Determination of the share of Sc replaced by In at which CuScO2 (R-3m) attains a prescribed band gap

The share of Sc replaced by In at which the band gap of CuScO2 (R-3m) attains 2.26 eV, to within 0.07 eV, is to be determined. For this purpose, calculations are carried out with r2SCAN using the unnamed code. The settings open to calculation are restricted to 0, 33.3, 66.7 and 100 %.

The search is begun at 100 %, where 0.68 eV is obtained. A value that is too low was obtained in the first run, which used the end point of the range of settings. The remaining settings all lie on one side of it, and 66.7 % is taken next. It gives 1.39 eV. A straight line drawn through the last two points meets the target at about 26 %. The next run is carried out at the nearest available setting, 33.3 %, with the result 2.10 eV. The last step went in the right direction but not far enough, so the next run is made at 0 %. It gives 2.47 eV. Although the results for the neighbouring settings 0 % and 33.3 % lie on either side of the target of 2.26 eV, both fall outside the tolerance. The best available result is therefore that for 33.3 %, namely 2.10 eV. If the result is assumed to vary linearly between 0 % and 33.3 %, the target corresponds to about 19 %.